## A target band gap among crystals that contain aluminium

The aim is to find, among 10 crystals that contain aluminium, one with a band gap of 3.566 eV, within 0.100 eV. Candidates are calculated one after another with r2SCAN+SOC in VASP. Relaxation of the structures was done earlier, using PBEsol. For each candidate, the mean atomic mass is already available:

```
candidate     structure  mean atomic mass (u)
Al3Ag            P4/mmm                    47
LiAl2Ir         Heusler                    63
Al2GaN3            P3m1                    28
Al2Pt      antifluorite                    83
ScAl2N3            P3m1                    23
ScAlN2             P3m1                    25
Al2InN3            P3m1                    35
Al2PN             P-4m2                    25
AlAs           wurtzite                    51
AlN           rock salt                    20
```

In crystals that contain aluminium, as earlier results show, the band gap mostly falls as the mean atomic mass rises: a higher mean atomic mass goes with a smaller band gap. This guides the search.

1. The first candidate is Al3Ag. Its band gap comes out as 0.000 eV.
2. That is too low, so the next candidate has a lower mean atomic mass: AlN, with 20 u. It gives 5.391 eV.
3. A straight line through the last two results puts the target at a mean atomic mass of about 29 u. Of the remaining candidates, Al2GaN3 comes nearest, with 28 u, and gives 3.508 eV.

That matches the target of 3.566 eV, so this is the crystal sought. The search stops here.